**Which biaxial strain in the (001) plane gives MgTi2O5 (Cmcm) the wanted minimum direct gap**

At what biaxial strain in the (001) plane does the minimum direct gap of MgTi2O5 (Cmcm) reach 2.74 eV, within 0.02 eV? Calculations with PBE in Quantum ESPRESSO answer this. Runs are available only at -2, -1, 0, +1 and +2 %.

First run: 3.01 eV at −2 %. The first run sat at the edge of the available settings. It came out too high. Settings on only one side are left to try. The run with −1 % gives 2.93 eV. The next setting comes from a straight line through the last two runs, which gives about +1.4 %. The nearest available choice is +1 %. The run there gives 2.77 eV. Still short of the target, though the last step helped. The search goes on to +2 %. There the value is 2.69 eV. The results for +1 % and +2 % lie on either side of 2.74 eV. These two settings are neighbours, so nothing lies between them. Neither is close enough. +1 % comes closest, with 2.77 eV. Interpolating in a straight line gives about +1.4 %.